## Finding the share of O replaced by S that gives PbO (Pbcm) the wanted mean nearest-neighbour distance

For PbO (Pbcm), the mean nearest-neighbour distance should come to 2.48 Å, within 0.04 Å, and the task is to find the share of O replaced by S that does this. Calculations are made with rVV10 in Quantum ESPRESSO. For reference, the settings that can be run are 0, 25, 50, 75 and 100 %. Values in between cannot be computed directly.

The first run, at 100 %, gives 3.01 Å.

The starting point was the extreme setting, and the value it produced was too high. Because no setting lies further out, the remaining candidates are all on one side. Running 50 % gives 2.50 Å.

This meets the target of 2.48 Å within the tolerance, which ends the search.